### Searching crystals that contain phosphorus for a target density

This entry looks for a density of 6.9 g/cm³, to within 0.1 g/cm³, among 12 crystals that contain phosphorus, calculating one candidate at a time with PBE+D3 in CP2K.

Known mean atomic mass for all candidates:

```
candidate     structure  mean atomic mass (u)
In8AsP7              R3                 75.64
Ga2In2SbAs2P         C2                 83.96
Al4As3P             R3m                 45.46
Bi4P             I4/mmm                173.38
AlGaIn2AsP3        Pmm2                 61.77
Al4Sb2AsP            Pm                 57.17
Al4SbAsP2          Pmm2                 45.82
AlInP2           Pmc2_1                 50.94
Al3InP4           P-43m                 39.96
B3PN2              Imm2                 15.24
AlGaIn2As2P2       Pmm2                 67.27
Al3Ga4As6P        I-4m2                 60.02
```

Within crystals that contain phosphorus, earlier results mostly pair a higher mean atomic mass with a higher density. The selection follows this.

Starting with Al4SbAsP2, the result is 3.3 g/cm³.

The result lies below the target, so the search moves to a higher mean atomic mass. Ga2In2SbAs2P, at 83.96 u, gives 5.2 g/cm³.

Below target, so the next pick is Bi4P, whose mean atomic mass, 173.38 u, is higher. Result: 10.3 g/cm³.

Ending the search at this point. The runs made so far, read together with the search rule, place the mean atomic mass of the wanted crystal between 83.96 u and 173.38 u. No candidate left untried has a mean atomic mass in that interval. The nearest we came was Ga2In2SbAs2P's value of 5.2 g/cm³.